Among 8 films that contain aluminium, we searched for one with an ionisation energy of 6.31 eV, within 0.07 eV, calculating one candidate at a time with VASP at the HSE06 level. The geometries were taken from earlier relaxations performed with PBEsol. Table entries below give the band gap of each candidate as known from earlier calculations.

```
candidate	crystal structure	film	band gap (eV)
AlP(11-20)	wurtzite	9.7 Å	2.61
Al5InP6(010)	Cm	17.6 Å	1.82
Al3AsP2(11-20)	P3m1	7.8 Å	1.95
AlIn2Sb2As(11-20)	P3m1	6.6 Å	0.68
LiAlO2(001)	P4_12_12	9.4 Å	5.46
Sc5AlN6(10-10)	P31m	5.4 Å	1.78
Al4AsP3(11-20)	R3m	5.9 Å	0.96
KTi2AlO6(110)	Amm2	6.4 Å	1.53
```

In earlier results for films that contain aluminium, crystals with a larger band gap mostly had a higher ionisation energy as well, which guides the selection here.

The search starts with KTi2AlO6(110), which yields an ionisation energy of 4.59 eV. With the result below the target, we turned to AlP(11-20), whose band gap of 2.61 eV is larger, and found 6.29 eV. This matches the target of 6.31 eV within the tolerance, so this crystal is the one in question.